The pressure is sought at which NaBiO3 (R-3) has a lattice parameter c of 16.16 Å within 0.06 Å. Each run is a PBE calculation in VASP 6.6.1. The choice of setting is restricted to 0, 1.5, 3, 4.5 and 6 GPa.

At 1.5 GPa, the first result is 16.00 Å. The current value is too low. It is known that pressure usually shortens the lattice parameters, so the search moves to 0 GPa and obtains 16.28 Å. The search ends without a match. Settings 0 GPa and 1.5 GPa are neighbours whose results bracket 16.16 Å, yet both fall outside the tolerance. Closest is 0 GPa, at 16.28 Å, and a straight line between the two results meets the target near 0.6 GPa.